At which biaxial strain in the (001) plane does the band gap of Lu2Ti2O7 (Fd-3m) reach 2.365 eV, to within 0.010 eV? Calculations with PBE in ABINIT 10.8.3 answer the question. The structures themselves come from an earlier relaxation with PBEsol. The available runs cover -3, -2, -1 and 0 % and nothing in between.

Starting from 0 %, the calculation gives 2.459 eV. The search began at one boundary of the settings, where the value proved too high. Moving to the only side left, it tries -1 % and finds 2.428 eV.

Drawing a straight line through the last two points puts the target near -3.0 %. The closest setting we can use is -3 %, and it yields 2.266 eV. Treating the change between the last two runs as linear, we expect the target near -1.8 %. The run at -2 %, the nearest available, gives 2.368 eV. With the target reached within the tolerance, no further runs are needed. In total the search took four runs.